Our aim is a crystal with a density of 6.9 g/cm³, within 0.2 g/cm³, among 15 crystals that contain nickel. We calculate candidates one after the other with PBEsol in VASP. For every candidate, the mean atomic mass is known in advance. The table lists it.

| candidate | mean atomic mass (u) |
|---|---|
| In3Ni2Ag (Cmmm) | 94.95 |
| NiRu3Si8 (Cmmm) | 48.88 |
| InCo2Ni (Cmmm) | 72.84 |
| YFeNi3Cu (P-6m2) | 64.06 |
| Zn2Ni3Sn2 (C2/m) | 77.75 |
| Co2NiSi6 (C2/c) | 38.34 |
| Tl2NiPbTe4 (I-42m) | 148.13 |
| Ba2NiMoO6 (Fm-3m) | 52.53 |
| Al4NiCuPt2 (Cmmm) | 77.54 |
| BaSrNiAsO6 (P4/nmm) | 45.46 |
| NiPd (Imma) | 82.56 |
| Ba2FeNiF8 (Cm) | 45.10 |
| NiCu2O4 (Imma) | 35.68 |
| NiRuGe4 (R-3m) | 75.05 |
| NiPdPt2Si2 (P-4m2) | 101.91 |

The search relies on earlier results for crystals that contain nickel, in which a higher mean atomic mass mostly comes with a higher density.

1. For YFeNi3Cu, the first candidate, we get 7.9 g/cm³.
2. The result is too high, so we move to a crystal with a lower mean atomic mass: NiRu3Si8, with 48.88 u. It gives 5.7 g/cm³.
3. A linear estimate from the last two results suggests a mean atomic mass of roughly 57.16 u. The closest remaining candidate is Ba2NiMoO6, with 52.53 u, whose calculation yielded 6.8 g/cm³.

This crystal is the one the search looks for, so it ends here.